Locating a prescribed effective electron mass within crystals that contain cadmium

This section searches 10 crystals that contain cadmium for an effective electron mass of 0.096 mₑ, with a tolerance of 0.009 mₑ. The calculations use PBEsol in the unnamed code and proceed candidate by candidate.

Earlier calculations give the minimum direct gap of every candidate. These values are collected in the following table.

```
candidate	minimum direct gap (eV)
CsCdBr3 (P6_3/mmc)	2.85
ZnCdTe2 (P3m1)	0.73
ZnCdSn2O6 (R3)	1.32
Al2CdTe4 (P-42m)	1.54
Mg2Zn2CdS5 (Imm2)	2.05
MgCd3Se2S2 (Cmm2)	1.18
Cd6SeS5 (P-4m2)	0.86
BeCd4Se5 (I-4)	0.95
Mg2Zn3CdO6 (R3)	1.20
Mg2CdHg3O6 (C2/m)	1.61
```

Earlier work on crystals that contain cadmium shows a common tendency. Those with the larger minimum direct gap mostly also have the larger effective electron mass. The next candidate is chosen with this in mind.

The first candidate is Al2CdTe4. Its effective electron mass comes out as 0.250 mₑ. The result exceeds the target. We therefore turn to Cd6SeS5, whose minimum direct gap of 0.86 eV is smaller. Its value is 0.099 mₑ. This meets the target of 0.096 mₑ within the tolerance. The crystal sought has been found after two runs.